## Selecting a crystal with a target electron affinity from films with (100) faces that contain oxygen

Among 11 films with (100) faces that contain oxygen, the aim was to find one with an electron affinity of 4.69 eV within 0.10 eV. The electron affinity was calculated for one candidate at a time with PBE in Quantum ESPRESSO. The geometries used here were taken from earlier relaxations with PBEsol. The table below gives the band gap for each candidate, as obtained in previous calculations.

| candidate | crystal structure | film | band gap (eV) |
|---|---|---|---|
| ZrHfO4(100) | Pmmn | 3.6 Å | 3.7 |
| HfWO4(100) | P2_1 | 9.8 Å | 0.4 |
| Ga2O3(100) | – | 12 Å, Ga at the surface | 2.3 |
| NbGaO4(100) | I-4m2 | 7.6 Å | 3.0 |
| ZrGeO4(100) | I-4m2 | 3.8 Å | 3.3 |
| Hf2SeO3(100) | – | 10 Å, Se at the surface | 0.9 |
| AlPO4(100) | I-4 | 10.1 Å | 4.0 |
| BaSeO3(100) | P2_1/m | 8.9 Å | 4.0 |
| Ga3InO6(100) | – | 12 Å, In at the surface | 2.2 |
| Bi2Se2O(100) | P4/nmm | 8.1 Å | 0.8 |
| SrZrO3(100) | Pnma | 11.6 Å | 3.7 |

Among films with (100) faces that contain oxygen, earlier results showed that the electron affinity was mostly smaller where the band gap was larger, and candidates were chosen accordingly.

A first calculation for ZrGeO4(100) yielded an electron affinity of 4.41 eV.

The result was too low, so a crystal with a smaller band gap was chosen next: Ga2O3(100), with a band gap of 2.3 eV. It gave 4.72 eV.

This crystal met the requirement, and the search ended after two runs.